Which of 15 tantalum-doped crystals has a change in volume per atom of 1.746 %, within 0.100 %? We calculate the change in volume per atom one candidate at a time with PBEsol in VASP. Earlier calculations give the distance to the site's neighbours of each candidate, listed below.

```
candidate   crystal structure                      defect  mean distance to neighbours (Å)
ReW2O9                   Cmmm  Ta-doped, cell of 24 atoms                             1.96
TiVO4                 P-42_1m  Ta-doped, cell of 24 atoms                             1.98
TiWCS                   P-6m2  Ta-doped, cell of 32 atoms                             2.18
ReWO6                  P4/mmm  Ta-doped, cell of 32 atoms                             1.95
MoSiGe                   I4mm  Ta-doped, cell of 27 atoms                             2.68
NbCo3              Cu3Au type  Ta-doped, cell of 32 atoms                             2.54
Nb3B2                  P4/mbm  Ta-doped, cell of 30 atoms                             2.45
YVO4                 I4_1/amd  Ta-doped, cell of 36 atoms                             1.84
CaCdMo2O8                 I-4  Ta-doped, cell of 24 atoms                             1.88
ZrHfTi2O8                  P2  Ta-doped, cell of 24 atoms                             1.95
TiWO5                      Cc  Ta-doped, cell of 28 atoms                             1.99
TiAl4Ag2Mo             P4/mmm  Ta-doped, cell of 32 atoms                             2.73
HfTi3O8                  P2/m  Ta-doped, cell of 24 atoms                             1.99
ZrTiSi4                  F222  Ta-doped, cell of 36 atoms                             2.70
ZnO                  wurtzite  Ta-doped, cell of 36 atoms                             1.89
```

Earlier results for tantalum-doped crystals show that those with a larger distance to the site's neighbours mostly have a smaller change in volume per atom, which helps choose where to look next. To start, we calculate Ta-doped ReWO6 and get 0.948 %. Below the target. Ta-doped YVO4 has a smaller distance to the site's neighbours, 1.84 Å, and gives 1.717 %. That fits the target of 1.746 %, so this crystal is the answer.